### A target lattice parameter b among crystals of space group Cmcm that contain oxygen

This search asks which of 8 crystals of space group Cmcm that contain oxygen reaches a lattice parameter b of 8.0690 Å, within 0.0400 Å. We use PBE+U in SIESTA 5.4.2 and calculate one candidate at a time. To guide the search, we can use the mean atomic mass of each candidate, which is already known and given in the table.

| candidate | mean atomic mass (u) |
|---|---|
| TiSiO4 | 23.3 |
| TaVO5 | 44.6 |
| MnSO4 | 25.2 |
| TaNbO5 | 50.6 |
| CdSeO4 | 42.6 |
| MgSeO4 | 27.9 |
| CuSeO4 | 34.4 |
| FeSO4 | 25.3 |

Among crystals of space group Cmcm that contain oxygen, earlier results show that the lattice parameter b is mostly larger when the mean atomic mass is higher. This guided which candidate we tried.

We start with TaVO5. Its lattice parameter b is 9.0331 Å. Since we are above the target, we look for a lower mean atomic mass. For MgSeO4 it is 27.9 u, and the result is 8.2959 Å. The result is above the target. Following the rule of thumb, we turn to a lower mean atomic mass and try TiSiO4 (23.3 u), which gives 7.9772 Å. A linear estimate from the last two results points to a mean atomic mass of roughly 24.6 u. Among the crystals not yet calculated, MnSO4 is nearest at 25.2 u, and we obtain 8.0572 Å. This crystal is therefore the one we set out to find, with 8.0690 Å as the target, and no further candidates needed checking.